### A target effective hole mass among crystals of space group I-4

Which of 11 crystals of space group I-4 has an effective hole mass of 0.29 mₑ, within 0.03 mₑ? To find out, we calculate the effective hole mass with PBEsol in the unnamed code for one candidate after another.

The table below lists the minimum direct gap of each candidate, taken from earlier calculations.

```
candidate   minimum direct gap (eV)
ZrZnCu2Se4                      1.2
ZnBeGe2N4                       2.4
CaGaInTe4                       0.8
AlGaHgSe4                       1.3
ZnSnPbSe4                       1.2
ZnBeGeSnP4                      1.1
NaGa2AgTe4                      0.7
LiAgB2S4                        2.4
NaGaSnS4                        2.4
MgBeGe2As4                      0.7
Sc2TaVO8                        2.5
```

Among crystals of space group I-4, a larger minimum direct gap has mostly gone with a larger effective hole mass in earlier results. We use this to pick the next candidate.

For the first candidate, ZnBeGe2N4, the effective hole mass comes out as 0.50 mₑ. Since the result exceeds the target, the next choice is AlGaHgSe4, whose minimum direct gap of 1.3 eV is smaller. It yields 0.29 mₑ. This crystal meets the target of 0.29 mₑ, and the search stops after two runs.